The aim was to find the biaxial strain in the (0001) plane at which the volume per atom of GeSn (P3m1) reached 29.087 Å³, within 0.100 Å³. This was answered with PET-OMat-S calculations in UPET 0.3.1. Only the settings -2.4, -1.2, 0, +1.2 and +2.4 % were available for the runs.

The run at 0 % came first and gave 30.192 Å³.
Because stretching a crystal usually gives it more volume and the value so far was too high, the setting -2.4 % was tried next. It gave 29.111 Å³.
This was close enough to 29.087 Å³, and the search was closed after two runs.